At what share of B replaced by Ga does the mean nearest-neighbour distance of BN (P-6m2) reach 1.58 Å, within 0.02 Å? Calculations with rev-vdW-DF2 in Quantum ESPRESSO 7.5 answer this question. Only the settings 0, 33.3, 66.7, 83.3 and 100 % can be computed.

At 83.3 %, the calculation yields 1.72 Å. With the value above the target, a probe at 66.7 % follows. It returns 1.59 Å. The tolerance is satisfied. The search therefore ends.